## Search over biaxial strain in the (0001) plane for a wanted volume per atom of TiAl3O6 (R3)

The biaxial strain in the (0001) plane at which the volume per atom of TiAl3O6 (R3) reaches 9.37 Å³, within 0.01 Å³, was determined by calculations with rev-vdW-DF2 in VASP. Calculations are restricted to the settings 0, +0.75, +1.5 and +2.25 %, and no others can be run.

At 0 %, the first run gave 9.18 Å³. It is known that stretching a crystal usually gives it more volume. With the current value too low, the search was therefore moved to +0.75 %, where 9.27 Å³ was found.

From a straight line through the last two runs, the target is expected at about +1.58 %. The closest available setting is +1.5 %, and it gave 9.37 Å³. That meets the target: at +1.5 %, a value of 9.37 Å³ was obtained, after three runs in total.